We screen 9 crystals that contain phosphorus for a density of 5.11 g/cm³, allowing 0.20 g/cm³, with sequential PBEsol calculations in VASP 6.6.1. The following table gives the known mean atomic mass of each candidate.

```
candidate,structure,mean atomic mass (u)
Zn4SiSn3P8,C2,55.85
Al2Ga3As2P3,R3m,50.59
PdPtSbP,P3m1,113.56
Al4B4Sb2As5P,P1,50.02
Ta3Nb2VAsP5,Cm,84.12
Fe2Sb2P3Cl3,Pmm2,55.45
Ca2Cu2AsP,P-6m2,52.19
AlGa7Sb2As5P,Pm,72.76
Li3P,P6_3/mmc,12.95
```

Earlier results for crystals that contain phosphorus show that those with a higher mean atomic mass mostly have a higher density, and this guides the choice of candidates.

The search begins with Al2Ga3As2P3, which yields 3.96 g/cm³.

The value falls short of the target. We therefore choose Zn4SiSn3P8, whose mean atomic mass is higher at 55.85 u, and obtain 4.34 g/cm³.

A higher mean atomic mass should raise the result, so we calculate AlGa7Sb2As5P, with 72.76 u, and find 5.08 g/cm³.

This crystal fulfils the criterion, which concludes the search.